# A crystal with the wanted reflectance at 589 nm among crystals of three elements

Goal: find which of 10 crystals of three elements has a reflectance at 589 nm of 58.6 %, within 2.0 %. Candidates are calculated one at a time with PBEsol in VASP.

The band gap of each candidate is known from earlier calculations:

```
candidate                  band gap (eV)
In6FeOs (Pmn2_1)                    0.21
PbZrO3 (cubic perovskite)           2.33
Al2TeS2 (I4_1md)                    2.56
Mg3Cd5Si4 (P-43m)                   0.00
Ag4TeSe5 (I4/m)                     0.00
MoPbO3 (cubic perovskite)           0.00
Ta2PdO6 (Cmmm)                      0.00
SiSn6O8 (F-43m)                     1.29
MgAs2P2 (P2_1/c)                    0.00
LaLuO3 (Pnma)                       4.16
```

Earlier results for crystals of three elements show that those with a larger band gap mostly have a lower reflectance at 589 nm. This guides the choice. The first candidate is PbZrO3, with a reflectance at 589 nm of 24.1 %. The value falls short, so we choose a smaller band gap. Mg3Cd5Si4, with 0.00 eV, gives 59.5 %. This is the crystal that was looked for, and the search ends.